The share of Se replaced by Te that gives ZnSe (zinc blende) a chosen maximum zone-centre vibration frequency

Here, PET-OMAD-S calculations in UPET 0.3.1 locate the share of Se replaced by Te that gives ZnSe (zinc blende) a maximum zone-centre vibration frequency of 211.5 cm⁻¹ to within 1.0 cm⁻¹. Runs are possible at 0, 25, 50, 75 and 100 % only.

Starting at 100 %, the calculation gives 183.9 cm⁻¹. The first result, from a setting at the end of the range, lies below the target. The remaining settings all lie on one side, and the search picks 75 % from them. This run returns 190.6 cm⁻¹. The step went the right way and stopped short, so the run at 50 %, further along, follows and gives 196.9 cm⁻¹. Continuing the same way, the search tries 0 %, which yields 211.7 cm⁻¹. This result is close enough to 211.5 cm⁻¹, and the search ends after four runs.